At which biaxial strain in the (001) plane does the mean nearest-neighbour distance of TiWO4 (I-4m2) reach 1.9259 Å, to within 0.0040 Å? Calculations with r2SCAN in VASP can answer that. Runs are possible at -1.5, 0, +1.5 and +3 %, and at no other settings.

Starting at 0 %, the calculation gives 1.9574 Å. It is well established that stretching a crystal usually moves its atoms apart. Given that the current value is too high, -1.5 % is the natural next choice, and it yields 1.9280 Å. That meets the target within the tolerance, so no further runs are needed.